The target is a volume per atom of 15.7 Å³ for LuAgPF (R3m), with a tolerance of 0.1 Å³. The setting varied is pressure, and each point is calculated with PBE+D3(BJ) in VASP 6.6.1. Calculations are available only at 0, 2, 4 and 8 GPa.

At 8 GPa, the first calculation yields 15.2 Å³. The current value is too low. It is known that pressure lowers the volume per atom. Accordingly, 2 GPa comes next and yields 16.1 Å³. A linear estimate from the last two points gives about 4.7 GPa. The closest setting available, 4 GPa, gives 15.7 Å³. The tolerance is met, and the search concludes.